Tuning the band gap of HfSeS (C2/m) by shear strain between [010] and [100]

At which shear strain between [010] and [100] does the band gap of HfSeS (C2/m) come to 1.140 eV, within 0.004 eV? The question is addressed by calculations with HSE06@PBE, carried out in GPAW 26.7.0. The crystal structures were relaxed beforehand with PBE+D3(BJ). Because the runs were restricted to 0, +1.2, +2.4 and +3.6 %, intermediate settings are not considered here.

Starting at 0 %, the calculation returns 1.164 eV. Because the opening run at the extreme end of the range already produced a value above the target, the search could move in one direction only. At +1.2 % the result was 1.141 eV. Since the target of 1.140 eV is met within the tolerance, the search stops here.